### Screening of crystals of four elements for a target band gap

The aim was to identify, among 9 crystals of four elements, a crystal whose band gap equals 1.82 eV to within 0.20 eV. Calculations at the HSE06 level were run with VASP for one candidate at a time. The calculations were based on structures relaxed in advance with r2SCAN.

The following table lists the candidates together with their known mean atomic mass.

| candidate | mean atomic mass (u) |
|---|---|
| SnPb5TeSe5 (P3m1) | 140 |
| TiTaNb2O8 (Pmmm) | 45 |
| YGaIn2N4 (Pm) | 56 |
| Ba2TiSiO6 (Fm-3m) | 45 |
| Sc2PbB2O7 (R32) | 36 |
| ZnInBiTe (R3m) | 129 |
| ZrHf2TiO8 (P-42m) | 52 |
| Al3B2Sb3As2 (R3m) | 62 |
| ZnCdSn2As4 (I-4) | 89 |

Since, for crystals of four elements, a higher mean atomic mass has mostly been accompanied by a smaller band gap in earlier results, candidates are chosen with this in view. For ZrHf2TiO8, calculated first, the result was 5.12 eV. The value exceeds the target. Accordingly, ZnCdSn2As4, whose mean atomic mass is higher at 89 u, was calculated next and yielded 0.45 eV. A result below the target was obtained, so Al3B2Sb3As2 was selected, having a lower mean atomic mass of 62 u. The calculation gave 0.00 eV. For Al3B2Sb3As2, the deviation from the target increased, in contradiction to the rule of thumb. Factors other than the mean atomic mass must contribute, and further candidates were considered. A result below the target was obtained, so YGaIn2N4 was selected, having a lower mean atomic mass of 56 u. The calculation gave 1.74 eV. The target of 1.82 eV is thus met within the tolerance, and the search is concluded after four runs.